# Adjusting the lattice parameter b of InS (Pnnm) by varying the share of In replaced by Pb

The question is at which share of In replaced by Pb the lattice parameter b of InS (Pnnm) reaches 10.829 Å, within 0.050 Å. Calculations with r2SCAN in the unnamed plane-wave code provide the answer. Only the settings 0, 6.25, 12.5 and 25 % can be examined, as the runs are restricted to these values.

A first run at 0 % produces 10.657 Å. With the first run placed at one end of the range of settings and its result too low, the remaining candidates all lay on one side, and the following run, at 12.5 %, gave 11.193 Å. A straight line through the last two results reaches the target at about 4.0 %. The nearest available setting is 6.25 %, which gives 10.856 Å. This is close enough to the target of 10.829 Å, and the search ended after three runs.

All runs mentioned in the preceding account are summarized below in their original order.

| share replaced (%) | b (Å) |
|---|---|
| 0 | 10.657 |
| 12.5 | 11.193 |
| 6.25 | 10.856 |